At which biaxial strain in the (0001) plane does Zn3CdS4 (P3m1) have a density of 4.26 g/cm³, within 0.01 g/cm³? Calculations with Stillinger-Weber in LAMMPS provide the answer. We cannot choose the setting freely, because runs are possible only at -1.5, 0, +1.5 and +3 %.

The search begins at -1.5 %, where the value is 4.40 g/cm³. As stretching a crystal usually lowers its density, and the present value is too high, the search moves towards 0 %. With this setting we obtain 4.33 g/cm³.

A straight line through the last two runs reaches the target at about +1.5 %. The nearest setting available is +1.5 %, which gives 4.25 g/cm³. The result therefore meets the target of 4.26 g/cm³ within the tolerance, and we end the search.

The table below lists every run described above, in the order in which it was made.

```
strain (%)  density (g/cm³)
-1.5                   4.40
0                      4.33
1.5                    4.25
```